Here the pressure is varied until the lattice parameter b of Ge7TeSe6 (C2/m) comes to 3.98 Å, allowing 0.01 Å either way. Each run is an r2SCAN calculation in VASP 6.6.1. Only the following settings can be run: 0, 1.5, 3 and 4.5 GPa.

The first calculation is at 0 GPa and yields 4.01 Å.

The value so far is too high. Since pressure usually shortens the lattice parameters, the next setting to try is 1.5 GPa, which gives 3.98 Å.

This result is close enough to 3.98 Å, and the search ends after two runs.